Target: a maximum zone-centre phonon frequency without LO shift of 312 cm⁻¹, within 10 cm⁻¹, among 10 crystals that contain tin. Each candidate is calculated in turn with PBE+D3(BJ) in Quantum ESPRESSO.

The volume per atom of each candidate is known from earlier calculations:

```
candidate  structure  volume per atom (Å³)
SnO           Pmn2_1                 18.50
Sn3Se4S2          R3                 24.49
MgSn3O4         Amm2                 17.34
SnF4          I4/mmm                 13.86
SnPbCl6           R3                 29.40
SnS2        P4_2/nmc                 25.39
MgSnS2          I4mm                 21.07
CdSnBr6           R3                 31.21
SnO2       CdI2 type                 13.69
Sn2I3Br         P3m1                 38.52
```

The choice is guided by earlier results for crystals that contain tin: where the volume per atom is larger, the maximum zone-centre phonon frequency without LO shift is mostly lower.

1. SnO2 comes first and gives 489 cm⁻¹.
2. Too high, so we move to a larger volume per atom: MgSnS2, with 21.07 Å³, gives 336 cm⁻¹.
3. A straight line through the last two points meets the target at a volume per atom of about 22.23 Å³, so Sn3Se4S2 (24.49 Å³) is next. It gives 294 cm⁻¹.

Of the values computed in three runs, the one for Sn3Se4S2 (294 cm⁻¹) came closest. By those results and the search rule, the wanted crystal should have a volume per atom between 21.07 Å³ and 24.49 Å³. No untried candidate falls there, so the search ends without a result.